## Determination of the pressure that yields a target mean nearest-neighbour distance in ZrTeH2O6 (R-3)

For ZrTeH2O6 (R-3), the pressure is sought at which the mean nearest-neighbour distance comes to 1.5479 Å, with a tolerance of 0.0020 Å. The runs are PBE calculations performed in VASP 6.6.1. Within the present scheme, calculations are possible exclusively at 0, 4, 8 and 16 GPa.

At 0 GPa, the first calculation yields 1.5731 Å.

The current value is too high. It is known that pressure usually brings the atoms closer together. The search therefore moves to 4 GPa, which yields 1.5605 Å.

A straight line through the last two runs reaches the target at about 8.0 GPa. The nearest available setting, 8 GPa, gives 1.5490 Å.

At 8 GPa, the value of 1.5490 Å falls within the tolerance, which concludes the search after three runs.

For reference, the runs described above are tabulated below in the sequence in which they were carried out.

```
pressure (GPa)  mean nearest-neighbour distance (Å)
0                                            1.5731
4                                            1.5605
8                                            1.5490
```